For Al4TeSe2S (P3m1), we look for the biaxial strain in the (0001) plane that brings the mean nearest-neighbour distance to 2.4628 Å, within 0.0010 Å. The runs are done with LDA in CP2K. Runs can only be done at -1.5, -0.75, 0, +0.75 and +1.5 %. Nothing in between is available.

Starting at 0 %, the calculation returns 2.4548 Å. The value so far is too low. Since stretching a crystal usually moves its atoms apart, the next run moves to +1.5 %, which gives 2.4697 Å. The linear estimate from the last two runs puts the target near +0.81 %. We run at +0.75 %, the closest setting, and obtain 2.4624 Å. That is close enough to the target of 2.4628 Å, so the search stops here after three runs.